### Biaxial strain in the (11-20) plane as a means of fixing the volume per atom of CaZn2P2 (P-3m1)

This experiment determines, with PBE+D3 in SIESTA 5.4.2, the biaxial strain in the (11-20) plane at which CaZn2P2 (P-3m1) has a volume per atom within 0.040 Å³ of 18.797 Å³. The protocol allows calculations at -1.5, -0.75, 0, +0.75 and +1.5 % and at no intermediate or further settings.

First setting: -0.75 %. Result: 18.593 Å³. The current result is too low. It is known that stretching a crystal usually gives it more volume, so the search moves to 0 %, where the value is 18.807 Å³.

This is within the tolerance, and the search ends. An interpolation between runs places the exact value of 18.797 Å³ at about -0.035 %.